The task is to find the strain along [0001] under uniaxial stress at which MgPbSeS (R3m) has a density of 5.904 g/cm³, within 0.006 g/cm³, using PET-OMat-S calculations in UPET. The calculations can only be run at a fixed set of settings: -2.4, -1.2, 0, +1.2 and +2.4 %.

Starting at 0 %, the calculation gives 5.968 g/cm³. It is well established that stretching a crystal usually lowers its density. Given that the current value is too high, +1.2 % is the natural next choice, and it yields 5.939 g/cm³. Drawing a straight line through the last two results points to roughly +2.6 %. The closest setting on offer, +2.4 %, yields 5.907 g/cm³. With that, the target of 5.904 g/cm³ is met within the tolerance after three runs.